**Volume per atom of Si3N4 (P31c) as a function of biaxial strain in the (0001) plane**

For Si3N4 (P31c), the biaxial strain in the (0001) plane is sought that gives a volume per atom of 10.464 Å³, with a tolerance of 0.020 Å³. All runs use PET-MAD-S 1.6 in UPET 0.3.1. Only the settings -1, -0.5, 0, +0.5 and +1 % are available for the calculations.

First setting: 0 %. Result: 10.434 Å³.

The current result is too low. It is known that stretching a crystal usually gives it more volume, so the search moves to +1 %, where the value is 10.588 Å³.

Bracket: 0 % to +1 %. Next run at +0.5 %, within the bracket: 10.510 Å³.

No setting meets the tolerance. The target of 10.464 Å³ lies between the results for the neighbouring settings 0 % and +0.5 %, but neither result is close enough. The nearer is 0 %, with 10.434 Å³. A straight line between the two results reaches the target at about +0.20 %.